Here the question is which of 10 films that contain indium reaches a surface energy of 0.639 J/m², within 0.020 J/m². We answer it by calculating one candidate after another with CHGNet 0.3.0 in the chgnet package. The following table reports the mean nearest-neighbour distance of each candidate as known from earlier calculations.

```json
[
  {"candidate": "In2O3(0001)", "crystal structure": "R-3c", "film": "7.4 Å", "mean nearest-neighbour distance (Å)": 2.0931},
  {"candidate": "AlGaIn2N4(11-20)", "crystal structure": "P3m1", "film": "5.1 Å", "mean nearest-neighbour distance (Å)": 1.9355},
  {"candidate": "InAlN2(11-20)", "crystal structure": "R3m", "film": "9.9 Å", "mean nearest-neighbour distance (Å)": 1.9364},
  {"candidate": "Al2InSb3(11-20)", "crystal structure": "P3m1", "film": "6.7 Å", "mean nearest-neighbour distance (Å)": 2.6721},
  {"candidate": "AlInP2(11-20)", "crystal structure": "R3m", "film": "4.0 Å", "mean nearest-neighbour distance (Å)": 2.3754},
  {"candidate": "InN(10-10)", "crystal structure": "wurtzite", "film": "9.2 Å", "mean nearest-neighbour distance (Å)": 2.1373},
  {"candidate": "CuInS2(110)", "crystal structure": "I-42d", "film": "7.9 Å", "mean nearest-neighbour distance (Å)": 2.3100},
  {"candidate": "In3AsP2(100)", "crystal structure": "Imm2", "film": "8.4 Å", "mean nearest-neighbour distance (Å)": 2.5340},
  {"candidate": "AlIn3N4(11-20)", "crystal structure": "P3m1", "film": "8.6 Å", "mean nearest-neighbour distance (Å)": 2.0366},
  {"candidate": "NaInO2(10-10)", "crystal structure": "R-3m", "film": "4.7 Å", "mean nearest-neighbour distance (Å)": 2.1318}
]
```

The choice follows a trend from earlier results for films that contain indium: those with a larger mean nearest-neighbour distance mostly have a lower surface energy. A calculation for AlGaIn2N4(11-20), the first candidate, yields 0.822 J/m². That is too high, so the next candidate has a larger mean nearest-neighbour distance: In2O3(0001), at 2.0931 Å. It gives 0.751 J/m². A linear estimate calls for a mean nearest-neighbour distance of about 2.3417 Å. The nearest candidate still untried is CuInS2(110), at 2.3100 Å, and its result is 0.205 J/m². The last two results, joined by a straight line, reach the target at a mean nearest-neighbour distance of about 2.1376 Å. Next comes InN(10-10), the closest left at 2.1373 Å, which gives 0.653 J/m². This matches the target of 0.639 J/m², and the search stops after four runs.